**Minimum direct gap of NbAlO4 (P-4m2) as a function of pressure, and where it meets the target**

At what pressure does the minimum direct gap of NbAlO4 (P-4m2) come to 2.27 eV, within 0.01 eV? The runs below, done with vdW-DF in SIESTA, answer this. I should say that runs are possible at 0, 5, 10 and 20 GPa and at nothing in between.

Starting at 0 GPa, the result was 2.04 eV. Next comes 5 GPa, with a result of 2.13 eV. The reason for this choice is that the first run, at an end of the available settings, gave a value that was too low, which leaves only one side open. A linear estimate from the last two runs gives about 12.8 GPa. The next run was therefore at 10 GPa, the nearest available setting, with a result of 2.19 eV. A straight line through the last two runs reaches the target at about 16.7 GPa. The nearest setting available is 20 GPa, which gave 2.27 eV. This result is close enough to 2.27 eV, so no further runs are needed. The search took four runs in total.

Here are all the runs described above, in the order I made them.

```
pressure (GPa)  minimum direct gap (eV)
0                                  2.04
5                                  2.13
10                                 2.19
20                                 2.27
```